Calculations with r2SCAN in the unnamed code are used to search 12 crystals that contain indium for a shear modulus of 29.89 GPa, within 3.00 GPa. One candidate is calculated at a time.

Earlier calculations provide the mean nearest-neighbour distance for each candidate. These values are given in the following table.

```
candidate,structure,mean nearest-neighbour distance (Å)
AlGa3In2N6,P3m1,1.957
Li2In,Cmcm,2.819
InMo,CsCl type,2.850
AlIn3N4,Pm,2.021
InPt3,Cu3Au type,2.838
Al3GaIn2N6,P31m,1.936
Y2AlIn5,I4/mmm,3.218
In2AsP,P3m1,2.587
GaInCdSe4,I-4,2.485
ZnIn2O4,spinel,2.069
AlGaIn2O6,Pm,1.950
InPd3,Cu3Au type,2.828
```

Earlier results for crystals that contain indium show that those with a larger mean nearest-neighbour distance mostly have a lower shear modulus. This guides the choice of the next candidate. For InPd3, the first candidate, the calculated shear modulus is 42.18 GPa. With the result too high, a candidate with a larger mean nearest-neighbour distance is selected, namely Y2AlIn5 at 3.218 Å. It yields 30.46 GPa. This is the crystal in question, and no further candidates are examined.